SiGe (P-6m2): finding the right biaxial strain in the (10-10) plane for a target strain normal to the plane

Take SiGe (P-6m2). Which biaxial strain in the (10-10) plane gives it a strain normal to the plane of 0.4 %, to within 0.1 %? We'll find out by running Tersoff in LAMMPS. The choices are -1.5, -0.75, +0.75 and +1.5 %. Those are the only settings we can run.

At +0.75 %, the result is −0.4 %. That's our starting point. So far the value is too low. We know that a crystal that is stretched in a plane usually gets thinner across it. So the next setting is −1.5 %. It gives 0.8 %.

Draw a straight line through the last two runs. It hits the target at about −0.75 %. The nearest setting we can use is −0.75 %. There we get 0.4 %. Close enough to 0.4 %. We can stop.